# Adjustment of biaxial strain in the (110) plane to reach a prescribed volume per atom for AlN (rock salt)

At which biaxial strain in the (110) plane does the volume per atom of AlN (rock salt) come to 8.14 Å³, within 0.03 Å³? This is answered by MEAM calculations carried out in LAMMPS 22 Jul 2025. Runs are restricted to -4.5, -3, -1.5 and 0 %, and no other settings can be used.

The first run, at 0 %, gives 8.56 Å³. It is known that stretching a crystal usually gives it more volume. With the current value too high, -3 % was therefore chosen next, and 8.15 Å³ was obtained. Since the target is reached within the tolerance, the search is complete.